Target for this search: a mean nearest-neighbour distance of 2.0453 Å for TaNO (P2_1/c), within 0.0005 Å, set by choosing the strain along [100] under uniaxial stress. The runs are done with PBE in VASP. We can run the calculations at 0, +1, +2 and +3 %, and at no other settings.

A first run at 0 % comes out at 2.0363 Å. At present the value is too low. Physics tells us that stretching a crystal usually moves its atoms apart, so +1 % comes next. Its result is 2.0394 Å. Next, +3 % is chosen as the setting nearest to +2.9 %, where a straight line through the last two runs meets the target. It gives 2.0454 Å. That is close enough to 2.0453 Å, and the search stops after three runs.